Search for Sn2Pb3Te3Se2 (I4mm): at what strain along [110] under uniaxial stress is the volume per atom equal to 33.23 Å³, within 0.09 Å³? Each run is a PET-MAD-S 1.6 calculation in UPET. Runs are available only at -3, -1.5, 0, +1.5 and +3 %.

The search starts at 0 %. The result is 32.12 Å³.

So far the value is too low. The search moves to +1.5 % because stretching a crystal usually gives it more volume. Result: 32.49 Å³.

By a straight line through the last two results, the target lies near +4.5 %. So the next run is at +3 %. It gives 33.22 Å³.

That is close enough to 33.23 Å³. Search done after three runs.